The aim is to find, among 13 crystals that contain sulfur, one with a density of 7.26 g/cm³ (tolerance 0.20 g/cm³). Each candidate is calculated in turn with PET-OMAD-S+D3(BJ) in UPET.

Candidates and their mean atomic mass, known beforehand:

| candidate | mean atomic mass (u) |
|---|---|
| WTeS (Cm) | 114 |
| Mo4Te3Se2S3 (Pm) | 85 |
| ZnCu2SnSeS3 (P1) | 61 |
| ZnCd2HgS4 (P3m1) | 77 |
| CdS (zinc blende) | 72 |
| Zn4PbS5 (R3m) | 63 |
| Cd3Se2S (Cc) | 88 |
| WMoTe2SeS (Pmn2_1) | 108 |
| Zn5TeSeS3 (Imm2) | 63 |
| La2SO2 (P-3m1) | 68 |
| Al3Se2S (Cm) | 45 |
| CaAl2S4 (spinel) | 32 |
| ZrHfPb2S6 (Pmc2_1) | 88 |

Earlier results for crystals that contain sulfur show that those with a higher mean atomic mass mostly have a higher density, which guides the choice.

Starting with La2SO2, the density comes out as 5.99 g/cm³. Too low. Next is Mo4Te3Se2S3, with the higher mean atomic mass of 85 u, giving 7.28 g/cm³. This lies close enough to the target of 7.26 g/cm³, which makes this crystal the answer.